At which biaxial strain in its plane does Ga2In2Se3S (single layer) reach a band gap of 1.9 eV, within 0.1 eV? This is determined by calculations with r2SCAN in GPAW. No runs are provided outside the set 0, +1.2, +2.4 and +4.8 %.

Starting value: 2.1 eV at 0 %. After the first run, at a boundary setting, the value exceeded the target. The search continues on the one remaining side with +2.4 %, which yields 1.6 eV.

Fitting a straight line to the last two results puts the target near +1.0 %. The run at +1.2 %, the closest available setting, gives 1.9 eV. This is within the tolerance, and the search ends.